Goal of this workflow: a band gap of 1.426 eV (within 0.010 eV) for YTaPb2O6 (P4/mmm), reached by adjusting the pressure. Each run is a PBE calculation in VASP. The set of settings that can be run is fixed to 0, 4, 8 and 12 GPa.

Running at 0 GPa first, we obtain 1.697 eV.

With the first run at the end of the range already too high, every remaining candidate lies on one side. The workflow picks 8 GPa and obtains 1.517 eV.

A straight line through the last two runs reaches the target at about 12.0 GPa. The nearest available setting is 12 GPa, which gives 1.430 eV.

Since the value is within the tolerance, the workflow stops at this point.